It is to be determined at which share of Zn replaced by Cd a band gap of 2.25 eV ± 0.03 eV is obtained for Mg3Zn5S8 (Pm). PBE calculations are run in CP2K for this. All structures had been relaxed beforehand, with LDA. The runs are restricted to 0, 20, 60, 80 and 100 %.

First, 100 % is tried. This gives 1.84 eV. Too low a value was returned by the first run, made at an extreme setting. This left settings on a single side, of which 80 % was taken next. It gave 1.91 eV. Since the last step was in the right direction but too small, 60 % is calculated next, yielding 2.00 eV. From a straight line through the last two results, the target is expected near 4 %. The run is made at 0 % and gives 2.52 eV. About 31 % is obtained as a linear estimate from the last two runs. 20 % is the nearest setting available, and 2.23 eV is found there. The result lies close enough to the target, and no further runs are needed. In total, five runs were made.